We ask at which share of Ga replaced by In the band gap of GaAlN2 (P3m1) reaches 1.4 eV, within 0.1 eV, and answer this with r2SCAN calculations in VASP 6.6.1. No settings other than 0, 25, 50, 75 and 100 % were considered in the runs.

We begin at 0 %, where the calculation yields 3.2 eV. Starting from an end setting, the search obtained a value above the target, so only settings on the opposite side remain under consideration. Of these, 50 % is taken next and gives 1.9 eV. From a linear estimate based on the last two runs, the target should lie near 69 %. A run at the nearest available setting, 75 %, gives 1.3 eV. That result is close enough to the target, so no further runs are needed. In total the search took three runs.